Which strain along [110] under uniaxial stress gives CaSe (rock salt) a volume per atom of 26.70 Å³? A result within 0.02 Å³ counts as a hit. Runs are made with PBE in GPAW 26.7.0. Only a fixed set of settings is available. These are -0.75, 0, +0.75 and +1.5 %.

The first setting tried is 0 %. It yields 26.51 Å³.
Our value is too low. It is known that stretching a crystal usually gives it more volume. This points to +0.75 % as the next setting. With +0.75 %, the value is 26.61 Å³.
Draw a straight line through the last two results. It meets the target near +1.43 %. The closest setting we can use is +1.5 %, which gives 26.71 Å³.
The value lies within the tolerance. We stop after three runs.